### Dependence of the density of TiRuW2O8 (Pm) on biaxial strain in the (001) plane

Calculations with PET-OMAD-S in UPET were used to find the biaxial strain in the (001) plane at which TiRuW2O8 (Pm) has a density of 8.219 g/cm³, within 0.004 g/cm³. The accessible settings are restricted to 0, +0.5, +1 and +1.5 %.

The initial run at 0 % resulted in 8.282 g/cm³. So far the result is too high. It is known that stretching a crystal usually lowers its density. The search therefore moves to +0.5 %. There the value is 8.248 g/cm³. From the last two runs, a linear estimate puts the target at about +0.93 %. The run at the nearest setting, +1 %, yielded 8.218 g/cm³. This lies within the tolerance of the target value. No further runs are needed.

A complete record of the runs, in the order in which they were made, is given in the table below.

| strain (%) | density (g/cm³) |
|---|---|
| 0 | 8.282 |
| 0.5 | 8.248 |
| 1 | 8.218 |